The target is a lattice parameter a of 3.1050 Å for ZnAl2GeO6 (P-6m2), with a tolerance of 0.0007 Å. The setting varied is pressure. Each run is an LDA calculation in CP2K 2026.2. The choice of setting is limited to 0, 1.5, 3 and 4.5 GPa.

The first calculation is done at 3 GPa. It gives 3.1005 Å. The value so far is too low. It is known that pressure usually shortens the lattice parameters. The next setting is therefore 1.5 GPa. It gives 3.1051 Å. This lies close enough to the target of 3.1050 Å. The search stops after two runs.